Find which of 10 films with (110) faces that contain chlorine has an ionisation energy within 0.1 eV of 5.0 eV. Each candidate is calculated in turn, using PBE in GPAW 26.7.0. Earlier calculations give the mean nearest-neighbour distance of each candidate, listed below.

```json
[
  {"candidate": "Cs2PbCl6(110)", "crystal structure": "Fm-3m", "film": "15.3 Å", "mean nearest-neighbour distance (Å)": 2.819},
  {"candidate": "Li5I3Cl2(110)", "crystal structure": "–", "film": "11 Å, Cl at the surface", "mean nearest-neighbour distance (Å)": 2.667},
  {"candidate": "NaCl(110)", "crystal structure": "rock salt", "film": "14.1 Å", "mean nearest-neighbour distance (Å)": 2.781},
  {"candidate": "K6BrCl5(110)", "crystal structure": "P2/m", "film": "11.8 Å", "mean nearest-neighbour distance (Å)": 3.020},
  {"candidate": "KNa2Cl3(110)", "crystal structure": "–", "film": "8 Å, Na at the surface", "mean nearest-neighbour distance (Å)": 3.091},
  {"candidate": "ZnCl2(110)", "crystal structure": "I-42d", "film": "10.3 Å", "mean nearest-neighbour distance (Å)": 2.242},
  {"candidate": "NaLiCl2(110)", "crystal structure": "–", "film": "8 Å, Li at the surface", "mean nearest-neighbour distance (Å)": 2.529},
  {"candidate": "CsKCl2(110)", "crystal structure": "–", "film": "9 Å, Cs at the surface", "mean nearest-neighbour distance (Å)": 3.167},
  {"candidate": "CsTlBrCl(110)", "crystal structure": "P4mm", "film": "3.4 Å", "mean nearest-neighbour distance (Å)": 3.127},
  {"candidate": "KCl(110)", "crystal structure": "–", "film": "9 Å, K at the surface", "mean nearest-neighbour distance (Å)": 3.079}
]
```

Earlier results suggest that, for films with (110) faces that contain chlorine, a larger mean nearest-neighbour distance usually comes with a lower ionisation energy, so we choose accordingly. The first candidate is ZnCl2(110). Its ionisation energy comes out at 7.7 eV. Too high, so K6BrCl5(110) is tried next, with its larger mean nearest-neighbour distance of 3.020 Å. Result: 5.3 eV. Linearly, the target corresponds to a mean nearest-neighbour distance of about 3.117 Å. Among the remaining crystals, CsTlBrCl(110), with 3.127 Å, is nearest. It gives 5.2 eV. Too high. We therefore take CsKCl2(110), whose mean nearest-neighbour distance is larger (3.167 Å), and obtain 5.0 eV. The result agrees with the target of 5.0 eV within the tolerance, so this is the crystal sought.